Adjusting pressure to reach a target lattice parameter c in H2SeC4N (P2_1/c)

This search looks for the pressure that brings the lattice parameter c of H2SeC4N (P2_1/c) to 7.0101 Å within 0.0200 Å. All runs use HSE06+D3 in VASP 6.6.1. We can run the calculations at 0, 0.5, 1 and 1.5 GPa, and at no other settings.

The search begins at 0 GPa, which gives 7.4160 Å. Our value at this stage is too high, and pressure usually shortens the lattice parameters. The next setting is therefore 1 GPa, with a result of 7.1131 Å.

A straight line through the last two runs reaches the target at about 1.34 GPa. The nearest available setting is 1.5 GPa, which gives 7.0137 Å. After three runs, 1.5 GPa gives 7.0137 Å, which is close enough to 7.0101 Å.